### Searching crystals of 5 elements for a crystal with the wanted band gap

Which of 9 crystals of 5 elements has a band gap of 1.523 eV, to within 0.070 eV? I answer it with HSE06 in the unnamed code, one candidate after another. The table below lists the mean atomic mass of each candidate, which is already known.

```json
[
  {"candidate": "Cu2HgSiSe3S (Cm)", "mean atomic mass (u)": 78},
  {"candidate": "Zr3Mn3Ir3SiGe2 (Imm2)", "mean atomic mass (u)": 99},
  {"candidate": "Ba2SrCaAg4Bi4 (C2/m)", "mean atomic mass (u)": 139},
  {"candidate": "BaSrCa2Nb2O9 (P-3m1)", "mean atomic mass (u)": 42},
  {"candidate": "Cu2HgSiSe2S2 (Fmm2)", "mean atomic mass (u)": 72},
  {"candidate": "ZnCu2GeTe2Se2 (P1)", "mean atomic mass (u)": 85},
  {"candidate": "Al6Ag2As3PTe4 (Fmm2)", "mean atomic mass (u)": 71},
  {"candidate": "LiIn2BiSeS (Imm2)", "mean atomic mass (u)": 93},
  {"candidate": "ZnAg2SiSe2S2 (C2)", "mean atomic mass (u)": 66}
]
```

Among crystals of 5 elements, a higher mean atomic mass mostly goes with a smaller band gap, according to earlier results. That guides which candidate I try.

Cu2HgSiSe3S goes first, at 1.145 eV. Too low, so I move to a lower mean atomic mass. Al6Ag2As3PTe4 has 71 u and comes out at 1.470 eV. That is within the tolerance, so this is the crystal the search was for.